For LiCl (rock salt), the share of Cl replaced by Br is to be found at which the Young's modulus comes to 58.25 GPa ± 0.60 GPa. Each setting is calculated with PBEsol in VASP. Within this protocol, a run can be made at each of 0, 25, 50, 75 and 100 %, and at no setting outside this list.

Starting at 100 %, the result is 47.05 GPa. At the outer end of the range, the first run fell short of the target. This leaves one direction open, and the protocol continues with 75 %. The value obtained there is 49.01 GPa. The last step went the right way but not far enough, so the next run is at 25 %, further on. It gives 54.77 GPa. The last step was not yet far enough. The next setting, 0 %, lies beyond it and gives 58.48 GPa. The deviation from the target is now within the tolerance. The search therefore ends after four runs. For reference, interpolating between the runs gives about 1.5 % as the setting for exactly 58.25 GPa.